Find the strain along [001] under uniaxial stress for which the volume per atom of Al5Ni2CuRu2 (P2/m) is 12.84 Å³, to within 0.01 Å³. The volume per atom comes from PET-OMat-S calculations in UPET 0.3.1. The available settings are -2.4, -1.2, 0, +1.2 and +2.4 %. There are no runs at any other setting.

The first calculation, at 0 %, yields 12.90 Å³.

The value so far is too high. Since stretching a crystal usually gives it more volume, the next setting to try is −1.2 %, on the side that this points to. It gives 12.84 Å³.

That is close enough to 12.84 Å³, within the tolerance, so the search ends after two runs.